The density of SiC (zinc blende) should reach 3.27 g/cm³ within 0.01 g/cm³. The biaxial strain in the (001) plane is varied to find the point. Method: LDA, program: GPAW. The available settings are -2.4, -1.2, 0, +1.2 and +2.4 %. No others can be run.

Starting point: -2.4 %. Result: 3.37 g/cm³. Stretching a crystal usually lowers its density. The value so far is too high. So -1.2 % is tried next. It gives 3.32 g/cm³. A straight line through the last two runs reaches the target at about 0.0 %. The nearest available setting is 0 %. It gives 3.27 g/cm³. This lies within the tolerance. The search ends.